The aim here is to find the strain along [100] under uniaxial stress at which HfTiSi2 (Pmn2_1) attains a mean nearest-neighbour distance of 2.5257 Å, to within 0.0008 Å. The mean nearest-neighbour distance is computed with SevenNet-0 in SevenNet. Calculations are available only at the following settings: -1, 0, +1 and +2 %.

Starting at 0 %, the result is 2.5307 Å. The current value is too high, and the physics offers a clear guide here: stretching a crystal usually moves its atoms apart. Following this, the search turns to -1 %, where the value is 2.5258 Å. That result is close enough to the target, so no further runs are needed. In total the search took two runs.